# Setting the lattice parameter c of NaYS2 (R-3m) through the share of S replaced by Se

Calculations with r2SCAN in the unnamed code are used to find at which share of S replaced by Se the lattice parameter c of NaYS2 (R-3m) comes to 19.86 Å, within 0.05 Å. Only the settings 0, 33.3, 50, 83.3 and 100 % can be used.

We start at 100 %. The result is 20.78 Å.

The first run was at an end of the available range, and the result came out too high. This leaves settings on one side only. The next choice is 83.3 %, which gives 20.64 Å.

The step helped but was not enough. A run further on, at 33.3 %, gives 20.19 Å.

The last step went the right way but not far enough. The next run is at 0 %. It gives 19.86 Å.

This is within the tolerance, so the search ends.